I ask which of 14 crystals that contain niobium has a formation energy of -0.428 eV/atom, within 0.100 eV/atom, and calculate the formation energy one candidate at a time with PBEsol in Quantum ESPRESSO 7.5. Each candidate's mean atomic mass is known in advance, as listed in the following table.

```
candidate,mean atomic mass (u)
Zr2HfNbO8 (R-3m),48
TaNb2VSe10 (Pm),86
Nb2Ge3C5 (R3m),46
HfNb2WO8 (Pmmm),56
NbInPb2O6 (P4/mmm),72
ScNbO4 (P2/c),34
TaNbN2 (Amm2),75
NbInS2O2 (P2_1),51
TiNbAl2 (Heusler),49
Nb3N2O3 (Cmc2_1),44
Nb2Te3 (C2/m),114
Ti2NbWO8 (Immm),42
TiNbO4 (Cmmm),34
YNbO4 (P-1),41
```

Earlier results for crystals that contain niobium show that those with a higher mean atomic mass mostly have a higher formation energy. I use this trend to guide the choice of the next candidate.

I begin with TaNbN2 and find a formation energy of -1.378 eV/atom. The value lies below the target, so I select TaNb2VSe10, with a higher mean atomic mass of 86 u. I find -0.338 eV/atom. This crystal is the one sought, as its value is close enough to -0.428 eV/atom to meet the tolerance.